The aim is to find the biaxial strain in the (110) plane at which BaCaTi2O6 (Fm-3m) has a density of 5.04 g/cm³ (tolerance 0.01 g/cm³). Calculations were run with rigid-ion Morse in LAMMPS. The available settings are limited to 0, +1, +2 and +3 %.

At +3 %, the starting point, the result is 4.83 g/cm³. It is known that stretching a crystal usually lowers its density. As the value at this point was too low, +2 % was chosen next and returned 4.90 g/cm³. On a straight-line estimate the target falls at about 0.0 %, so the next run is at the nearest setting, 0 %. It gives 5.04 g/cm³. This is within the tolerance of the target, so the search ends here.

The following table sets out each of these runs in turn, from first to last.

```
strain (%)  density (g/cm³)
3                      4.83
2                      4.90
0                      5.04
```